### Finding the pressure that gives Cd2AsCl (R-3m) a chosen lattice parameter c

At which pressure does Cd2AsCl (R-3m) have a lattice parameter c of 19.21 Å, within 0.05 Å? Calculations with PBE in VASP provide the answer. The calculations can only be run at the following settings: 0, 2, 4 and 6 GPa.

Our first run is at 0 GPa. It gives 19.88 Å. As pressure usually shortens the lattice parameters, and the present value is too high, the search moves towards 4 GPa. With this setting we obtain 19.21 Å. This result is close enough to the target of 19.21 Å, and the search stops after two runs.